The task is to find a biaxial strain in the (001) plane for Ni2Mo (Immm). At that biaxial strain in the (001) plane, the volume per atom should be 11.82 Å³, within 0.03 Å³. Calculations with PBEsol in VASP 6.6.1 answer this. The settings at which a calculation may be performed are restricted to -1, 0, +1 and +2 %.

The search begins at 0 %. There the value is 11.88 Å³.

So far the result was too high. It is known that stretching a crystal usually gives it more volume. That pointed to -1 % as the next setting. The run gave 11.74 Å³. Here the search stops without success. The results for -1 % and 0 % lie on either side of 11.82 Å³. No setting sits between these two. Neither result falls within the tolerance. Of the two, 0 % is closer, giving 11.88 Å³. A linear estimate places the target near -0.4 %.